Aim of this series: pick out, from 9 crystals of space group P4/mmm that contain gallium, a crystal with a Young's modulus of 184.1 GPa within 10.0 GPa, calculating one candidate at a time with r2SCAN in the unnamed code. The table below records the formation energy of the candidates, taken from earlier calculations.

| candidate | formation energy (eV/atom) |
|---|---|
| Lu2Ga8Cu | -0.382 |
| Ta3GaRu2 | -0.271 |
| Al4GaCo5 | -0.472 |
| Ga2Ru | -0.349 |
| GaAlAs2 | -0.150 |
| GaAlN2 | -0.785 |
| Sc3GaN4 | -1.647 |
| Sr2GaSbO6 | -2.429 |
| HfZn2Ga | -0.381 |

Previous results for crystals of space group P4/mmm that contain gallium had shown that the Young's modulus was mostly lower where the formation energy was higher. This was used to pick candidates. A first calculation on GaAlN2 gave a Young's modulus of 465.2 GPa. The last result was above the target. Next was GaAlAs2, chosen for its higher formation energy of -0.150 eV/atom, and it gave 72.7 GPa. A linear estimate gave a formation energy of about -0.330 eV/atom for the target. Among the remaining crystals, Ga2Ru (-0.349 eV/atom) came nearest. It gave 189.0 GPa. That matched the target of 184.1 GPa within the tolerance, and the search among crystals stopped here.